Looking for a target effective hole mass among crystals that contain germanium

Out of 11 crystals that contain germanium, we want the one with an effective hole mass of 0.81 mₑ, give or take 0.09 mₑ. Each candidate gets its own PBE run in VASP.

First, the band gap of each candidate. These come from earlier calculations.

```
candidate            band gap (eV)
Si3Ge3N8 (Imm2)              2.103
Si5Ge (Imm2)                 0.584
ZrGeO3 (Amm2)                2.524
GeSnC2 (P3m1)                1.309
Si11Ge (P-4m2)               0.549
Ge2Sn2Te3S (Cm)              0.453
SiGe3O8 (P3)                 3.475
Zr2SiGeO8 (Cmm2)             2.467
Li2In2SiGe3O12 (P1)          2.667
ZrHfTiGeO8 (I-4)             3.133
Zn2GeP2I2 (C2)               0.826
```

Here is a useful trend. Among crystals that contain germanium, when the band gap is larger, the effective hole mass is mostly larger too. Earlier results show this. We follow it.

For Si5Ge, the effective hole mass is 0.20 mₑ. That's our starting point. That's below the target. We go for a larger band gap: GeSnC2, with 1.309 eV. Result: 0.34 mₑ. Below target. Next is Si3Ge3N8, whose band gap is larger, at 2.103 eV. We get 0.77 mₑ. That is close enough to 0.81 mₑ. We are done after three runs.